Calculations with r2SCAN in VASP were used to find the biaxial strain in the (0001) plane at which ZrWC2 (P-6m2) has a Fermi velocity of 3.133 ×10⁵ m/s, within 0.010 ×10⁵ m/s. Runs can only be carried out at the following settings: -1.2, 0, +1.2 and +2.4 %.

A value of 3.064 ×10⁵ m/s was obtained from the first run, at 0 %. Too low a value was obtained, and one run does not show which way to go. A second run at +2.4 % gave 2.926 ×10⁵ m/s. A straight line through the last two runs reaches the target at about -1.2 %. The nearest available setting, -1.2 %, was run next and gave 3.137 ×10⁵ m/s. This lies within the tolerance, and the search was stopped after three runs.

A complete list of the runs is given below, in chronological order.

```
strain (%)  mean Fermi velocity (×10⁵ m/s)
0                                    3.064
2.4                                  2.926
-1.2                                 3.137
```